### Finding the biaxial strain in its plane that brings Bi2Te3 (single layer) to a chosen electron affinity

This search asks which biaxial strain in its plane gives Bi2Te3 (single layer) an electron affinity of 4.8 eV, to within 0.1 eV. Each step is a PBE+D3 calculation in Quantum ESPRESSO 7.5. Each candidate setting must come from this list: -1, 0, +1 and +2 %.

The search opens at 0 % with a result of 4.5 eV. That is too low, and one run does not show which way to go, so we try -1 %. It gives 4.3 eV. Wrong direction. We switch to the other side with +1 % and obtain 4.6 eV. Fitting a straight line to the last two runs, we expect the target at about +2.3 %. The run at +2 %, the nearest setting, returns 4.8 eV. This one is within the tolerance, and the search finishes.